Goal: the strain along [11-20] under uniaxial stress where Hf2Mo2CN3 (P-6m2)'s uniaxial stress comes to −6.76 GPa, within 1.00 GPa. Calculations are done with PBEsol in VASP 6.6.1. The choice of setting is limited to -3, -1.5, +1.5 and +3 %.

We begin at −3 % and get −12.57 GPa. The value so far is too low. We know that more stretching needs more tensile stress. So the next setting is −1.5 %. It gives −6.21 GPa. This is within the tolerance of the target value. We stop here after two runs. Interpolation between the runs puts exactly −6.76 GPa at about −1.63 %.